### Selecting from crystals of space group Pmn2_1 by mean nearest-neighbour distance

Among 12 crystals of space group Pmn2_1, one with a mean nearest-neighbour distance within 0.050 Å of 2.356 Å is sought. Calculations with PET-OMat-S+D3(BJ) in UPET 0.3.1 are run for one candidate at a time.

The mean atomic mass is already known for every candidate and is listed below.

\begin{tabular}{lr}
\hline
candidate & mean atomic mass (u) \\
\hline
InHO2 & 36.96 \\
AlAuSe2 & 95.47 \\
BiSbS2Br2 & 92.44 \\
WSe2 & 113.93 \\
SnO & 67.35 \\
ZrTiO4 & 33.85 \\
Al2AsP & 39.96 \\
AlHO2 & 15.00 \\
TaIrS4 & 83.57 \\
Ca2SeSO6 & 28.72 \\
GaHO2 & 25.68 \\
SnSeS & 76.58 \\
\hline
\end{tabular}

For crystals of space group Pmn2_1, earlier results suggest that the mean nearest-neighbour distance is mostly larger where the mean atomic mass is higher. Candidates are chosen with this in mind.

First in line is SnO, with a mean nearest-neighbour distance of 2.148 Å. The result falls short of the target. Moving to a higher mean atomic mass, the next candidate is TaIrS4 (83.57 u), which gives 2.392 Å. This crystal is the one that was looked for, found after two runs.